Calculations with PET-MAD-S 1.6 in UPET are used to find the share of Br replaced by I at which CsPbBr3 (Pnma) has a mean nearest-neighbour distance of 3.23 Å, to within 0.01 Å. At settings other than 0, 33.3, 50, 75 and 100 %, no runs could be done.

Starting at 33.3 % gives a value of 3.18 Å. This is too low, and one run does not show which way to go, so a second run is made at 0 %. It gives 3.12 Å.

A linear estimate from the last two runs puts the target at about 61 %, so the next run is at 50 %, the nearest setting available. It gives 3.23 Å. This is within the tolerance, so the search ended after three runs.